Using PET-OMAD-S in UPET, candidates from 13 crystals that contain zirconium are calculated one after another until one has a formation energy of -1.2091 eV/atom, within 0.0700 eV/atom. The mean nearest-neighbour distance of each candidate, known from earlier calculations:

```json
[
  {"candidate": "ZrHfN2", "structure": "P-6m2", "mean nearest-neighbour distance (Å)": 2.253},
  {"candidate": "Zr3Hf", "structure": "Cu3Au type", "mean nearest-neighbour distance (Å)": 3.146},
  {"candidate": "ZrNbCN", "structure": "R3m", "mean nearest-neighbour distance (Å)": 2.231},
  {"candidate": "ZrHfCN", "structure": "Pm", "mean nearest-neighbour distance (Å)": 2.258},
  {"candidate": "Zr2Cu", "structure": "I4/mmm", "mean nearest-neighbour distance (Å)": 2.822},
  {"candidate": "ZrV2N3", "structure": "P-3m1", "mean nearest-neighbour distance (Å)": 2.092},
  {"candidate": "Zr2TiNb3", "structure": "P-6m2", "mean nearest-neighbour distance (Å)": 2.741},
  {"candidate": "ZrTi7Si8", "structure": "Amm2", "mean nearest-neighbour distance (Å)": 2.599},
  {"candidate": "ZrOs", "structure": "CsCl type", "mean nearest-neighbour distance (Å)": 2.813},
  {"candidate": "ZrAgTeSe", "structure": "R3m", "mean nearest-neighbour distance (Å)": 2.796},
  {"candidate": "ZrHfNb2W2", "structure": "Pmma", "mean nearest-neighbour distance (Å)": 2.847},
  {"candidate": "ZrSi5C6", "structure": "P3m1", "mean nearest-neighbour distance (Å)": 1.910},
  {"candidate": "Zr3HfCN3", "structure": "Pm-3m", "mean nearest-neighbour distance (Å)": 2.283}
]
```

Among crystals that contain zirconium, a larger mean nearest-neighbour distance has mostly gone with a higher formation energy in earlier results, and the choice follows this.

Zr3Hf is run first and yields 0.0370 eV/atom. That is too high, so a crystal with a smaller mean nearest-neighbour distance is next: ZrTi7Si8, at 2.599 Å. It gives -0.6128 eV/atom. On a straight line through the last two points, the target lies near a mean nearest-neighbour distance of 2.097 Å. ZrV2N3 (2.092 Å) is nearest and yields -1.3839 eV/atom. A linear estimate gives a mean nearest-neighbour distance of about 2.207 Å. The closest remaining candidate is ZrNbCN, at 2.231 Å, with -1.2488 eV/atom. The match to -1.2091 eV/atom identifies this crystal as the one sought. Four runs were made in all.